The goal: among 9 crystals that contain silicon, find an effective hole mass of 1.1 mₑ. Within 0.1 mₑ is fine. The effective hole mass comes from PBEsol, run in VASP 6.6.1, candidate by candidate. Earlier calculations gave the minimum direct gap for every candidate. The table lists them.

| candidate | minimum direct gap (eV) |
|---|---|
| Zr3Si3N8 (R-3m) | 1.5 |
| HfSiGe2O8 (P2/m) | 1.8 |
| Zr3SiO8 (Pmmm) | 1.4 |
| Cu4SiCS6 (C2) | 0.8 |
| SiPb6O8 (F-43m) | 2.3 |
| TiSi2C3 (P6_3mc) | 1.1 |
| SiGe2 (Imm2) | 1.0 |
| Si2GeSnO8 (Immm) | 2.4 |
| Si3Ge (P2/m) | 0.6 |

In crystals that contain silicon, earlier results link the two. A larger minimum direct gap mostly means a larger effective hole mass. We let that steer the choice.

Start with Si2GeSnO8. It comes out at 1.3 mₑ.

That's above the target. We go for a smaller minimum direct gap: HfSiGe2O8, with 1.8 eV. Result: 1.6 mₑ.

The result for HfSiGe2O8 moved away from the target. That goes against the rule of thumb. So the minimum direct gap isn't all that counts. We keep going. Since that is too high, Zr3SiO8, with a smaller minimum direct gap of 1.4 eV, is next. Result: 1.1 mₑ.

This crystal fits. The search ends here.